# Screening crystals of space group I4/mmm that contain oxygen by lattice parameter a

I searched 8 crystals of space group I4/mmm that contain oxygen for a lattice parameter a of 3.814 Å, allowing 0.009 Å either way, calculating one candidate at a time with TM in VASP 6.6.1. The mean atomic mass of each candidate was already known. I list it below.

| candidate | mean atomic mass (u) |
|---|---|
| Zr2N2O | 45.3 |
| Ti2N2O | 27.9 |
| Ba2SnO4 | 65.3 |
| Ca2VO4 | 27.9 |
| Sr2VO4 | 41.5 |
| VPb2O4 | 75.6 |
| Sr3Ga2O6 | 45.3 |
| Hf2N2O | 80.2 |

Among crystals of space group I4/mmm that contain oxygen, the earlier calculations mostly pair a higher mean atomic mass with a larger lattice parameter a. I applied this rule only to crystals of space group I4/mmm that contain oxygen when choosing the next candidate. The search began with Ba2SnO4, which gave a lattice parameter a of 4.169 Å. Too high. I picked Ti2N2O next, with a lower mean atomic mass of 27.9 u, and obtained 3.785 Å. To bring the value up, I turned to a crystal with a higher mean atomic mass. That was Sr2VO4, at 41.5 u, which gave 3.812 Å. Since this result is within the tolerance, I stopped here. This is the crystal the search was for.